### The effective electron mass of crystals that contain magnesium compared with a target value

The task is to find, among 10 crystals that contain magnesium, one with an effective electron mass of 0.124 mₑ, to within 0.007 mₑ. Each candidate is calculated separately with PBEsol in ABINIT. The table below lists the minimum direct gap of each candidate, taken from earlier calculations.

| candidate | minimum direct gap (eV) |
|---|---|
| MgS (P6_3mc) | 3.3 |
| RbMgBO3 (P6_3/mmc) | 4.1 |
| MgIn4CdO8 (F-43m) | 1.5 |
| Mg3AsH3 (Pm-3m) | 2.2 |
| Mg5Te4Se (I-4) | 2.3 |
| MgScGaO4 (Imma) | 3.4 |
| Mg2ZnCdSe4 (P3m1) | 1.2 |
| MgZn3O4 (P-43m) | 1.3 |
| MgAl4CdO8 (F-43m) | 3.6 |
| MgBeSe2 (P3m1) | 2.6 |

Earlier data on crystals that contain magnesium show a tendency that helps here. Those with a larger minimum direct gap mostly also have a larger effective electron mass, and the next candidate is chosen accordingly.

1. For Mg5Te4Se, the first candidate, the calculated effective electron mass is 0.168 mₑ.
2. Since the result lies above the target, we turn to a crystal with a smaller minimum direct gap. This is MgIn4CdO8, at 1.5 eV, and it gives 0.201 mₑ.
3. This is a step in the wrong direction. For MgIn4CdO8 the minimum direct gap did not predict the result well, which shows that other factors matter too. The search goes on. Since the result lies above the target, we turn to a crystal with a smaller minimum direct gap. This is Mg2ZnCdSe4, at 1.2 eV, and it gives 0.124 mₑ.

This crystal is the one that was looked for, so the search ends here.